The biaxial strain in the (010) plane at which Ti4AlSi3 (Pm) reaches the wanted volume per atom

In this part we want to find the biaxial strain in the (010) plane at which the volume per atom of Ti4AlSi3 (Pm) reaches 14.866 Å³, within 0.020 Å³. To answer this we ran calculations with PBEsol in VASP. The calculations could be done at -2.4, -1.6, -0.8 and 0 % only.

The first run, at -1.6 %, gives 14.714 Å³.
So far the value is too low. We know that stretching a crystal usually gives it more volume, so the next step was 0 %, which gave 15.009 Å³.
A straight line through the last two runs reaches the target at about -0.78 %. The nearest setting we can use is -0.8 %, and it gives 14.863 Å³.
That is within the tolerance, so the search stops here.

All of the runs described so far are summarised in the table below, in the order in which they were made.

```
strain (%)	volume per atom (Å³)
-1.6	14.714
0	15.009
-0.8	14.863
```